The question was at which biaxial strain in the (001) plane the density of AlGaInP3 (Imm2) reached 3.803 g/cm³, within 0.007 g/cm³. We answered it with PBEsol calculations in Quantum ESPRESSO. The available settings were 0, +1, +2 and +3 %. No others could be used.

A first run at +3 % came out at 3.757 g/cm³. The current value was too low. The next step followed from the fact that stretching a crystal usually lowers its density. We chose +1 %. It gave 3.823 g/cm³. A straight line through the last two runs reached the target at about +1.6 %. The nearest available setting was +2 %. It gave 3.789 g/cm³. We stopped here. The neighbours +1 % and +2 % gave results on either side of the target of 3.803 g/cm³, but both fell outside the tolerance. The closer was +2 %, at 3.789 g/cm³. Interpolating linearly between them gave roughly +1.6 %.